The task is to find the pressure at which Sr2TiSnO6 (P4/mmm) has a lattice parameter c of 3.94 Å, within 0.01 Å. Calculations with PET-MAD-S 1.6, run in UPET, provide the answer. The available runs cover 0, 2, 4 and 8 GPa and nothing in between.

The search opens at 0 GPa, where the result is 4.00 Å. It is known that pressure usually shortens the lattice parameters. With the current value too high, the search moves to 4 GPa and obtains 3.97 Å. The last two results, joined by a straight line, suggest about 8.0 GPa. At 8 GPa, the nearest setting on offer, the value is 3.94 Å. With the target reached within the tolerance, no further runs are needed. In total the search took three runs.